### KAlMo2O8 (P-3m1): finding the right biaxial strain in the (0001) plane for a target density

Take KAlMo2O8 (P-3m1). Which biaxial strain in the (0001) plane gives it a density of 3.162 g/cm³, to within 0.009 g/cm³? We'll find out by running PBE in VASP 6.6.1. Runs are possible at -2.4, -1.2, 0, +1.2 and +2.4 %. That's the full list.

First run: +2.4 %. Result: 3.121 g/cm³. Right now we are too low. Here is the physics: stretching a crystal usually lowers its density. That points to 0 %. The result is 3.209 g/cm³. Put a straight line through those two points. The target sits at roughly +1.3 %. We run +1.2 %, the nearest setting, and get 3.166 g/cm³. This one is within the tolerance. So we are finished. It took three runs.

This table collects the runs we just went through, in order.

| strain (%) | density (g/cm³) |
|---|---|
| 2.4 | 3.121 |
| 0 | 3.209 |
| 1.2 | 3.166 |